**Matching a desired bulk modulus within a set of crystals of space group Amm2**

The question here is which of 13 crystals of space group Amm2 has a bulk modulus of 40.54 GPa, to within 4.00 GPa. I calculated the bulk modulus of the candidates one after another with MACE-MPA-0+D3(BJ), using MACE. The following table gives the previously calculated formation energy for each candidate.

```
candidate	formation energy (eV/atom)
Sr2ZrSnO6	-2.952
MgSn3O4	-1.711
ZnSn3O4	-1.380
K2PtIBr3	-1.303
KScSn2O6	-2.188
Mg2ZnCdO4	-2.047
HfTiPb2O6	-2.649
MgSiAs2O8	-1.844
CaZn3O4	-1.890
MgHfTiO5	-3.345
AlIn3O4	-1.726
KHf2BiO6	-2.928
KScHf2O6	-3.343
```

Earlier results for crystals of space group Amm2 show that those with a higher formation energy mostly have a lower bulk modulus. I used this trend to guide the choice of candidates.

The first candidate was K2PtIBr3, for which I obtained a bulk modulus of 13.46 GPa. The result lies below the target, which calls for a lower formation energy. I took MgSn3O4, at −1.711 eV/atom, and its calculation gave 42.87 GPa. This crystal is therefore the one I was looking for.